Matching a wanted Young's modulus among crystals that contain lithium

One by one, 8 crystals that contain lithium can be calculated with MACE-MPA-0 in MACE. The question is which of them has a Young's modulus of 88.89 GPa, within 4.00 GPa. Earlier calculations supply one number per candidate, the formation energy:

| candidate | formation energy (eV/atom) |
|---|---|
| LiInPt2 (P4/mmm) | -0.6054 |
| Li4ZnAg2Sn (R3m) | -0.2955 |
| LiCdPO4 (I-4) | -2.2046 |
| LiInTe2 (Fd-3m) | -0.5462 |
| LiTaO3 (R3c) | -2.8780 |
| NaLi2Ga3Se3S3 (P31m) | -0.7821 |
| LiAl2FeNi2 (Pm) | -0.3279 |
| Li4CdAu2Sn (R3m) | -0.4773 |

Within crystals that contain lithium, earlier results link a higher formation energy to a lower Young's modulus in most cases. That link steers the choice.

First up is LiInTe2, which gives 43.26 GPa. The value falls short, which calls for a lower formation energy. Next comes NaLi2Ga3Se3S3, with -0.7821 eV/atom, and it yields 53.59 GPa. That is too low, so the next candidate should have a lower formation energy: LiCdPO4, at -2.2046 eV/atom. It gives 58.30 GPa. Since the result is too low, the search turns to LiTaO3, whose formation energy is lower at -2.8780 eV/atom. Its result is 202.34 GPa. After four runs, the search stops here. The pattern in the data, together with the rule behind the search, places the wanted formation energy somewhere between -2.8780 eV/atom and -2.2046 eV/atom. None of the remaining candidates lies in that interval, and the best result so far is 58.30 GPa, for LiCdPO4.